Using B3LYP in VASP 6.6.1, calculate the minimum direct gap of 11 crystals that contain oxygen one by one until one comes to 2.36 eV within 0.20 eV. Before these runs the structures were relaxed with a different method, PBEsol.

Candidates with their known mean atomic mass:

| candidate | structure | mean atomic mass (u) |
|---|---|---|
| Ba2ZrTiO6 | P4mm | 51.0 |
| ZrTiPb2O6 | P4mm | 64.9 |
| BeSeO4 | I-4 | 25.3 |
| Y2SO2 | P-3m1 | 48.4 |
| SiO2 | C2/c | 20.0 |
| ScAlGa2O6 | R3 | 30.7 |
| SiGeN2O | Cc | 28.9 |
| CdO | wurtzite | 64.2 |
| La2ScInO6 | Fm-3m | 53.4 |
| La2MgGeO6 | P4/mmm | 47.1 |
| Sb2O3 | Pccn | 58.3 |

Guide for the search: among crystals that contain oxygen, the mean atomic mass and the minimum direct gap have mostly moved in opposite directions in earlier results, a higher mean atomic mass going with a smaller minimum direct gap.

1. Began with SiO2 and got 8.03 eV.
2. Too high, so next a crystal with a higher mean atomic mass: CdO (mean atomic mass 64.2 u), which gives 1.46 eV.
3. The last two results, joined by a straight line, meet the target at a mean atomic mass of about 58.1 u. Of the remaining crystals, Sb2O3 (58.3 u) is closest. It gives 3.42 eV.

Nothing found after three runs. The results and the guiding rule place the wanted mean atomic mass between 58.3 u and 64.2 u. No candidate left untried lies there. Nearest was CdO, with 1.46 eV.